We determine at what biaxial strain in the (001) plane the in-plane stress of ScFeRh (Imma) comes to 2.315 GPa within a tolerance of 0.600 GPa. The calculations are carried out with PBE in VASP. Runs are available at -3, -1.5, +1.5 and +3 % and at no other setting.

At -3 %, the starting point of the search, the result is -6.836 GPa. As the current result is too low and more stretching needs more tensile stress, the search continues on the side this indicates, with -1.5 %. That run gives -3.134 GPa. From a straight line through the last two points, the target should lie at about +0.7 %. The closest setting that can be used is +1.5 %, which yields 2.616 GPa. With this value inside the tolerance, the search is complete after three runs.

The runs described above are listed in the table below in the order in which they were carried out.

```
strain (%)	in-plane stress (GPa)
-3	-6.836
-1.5	-3.134
1.5	2.616
```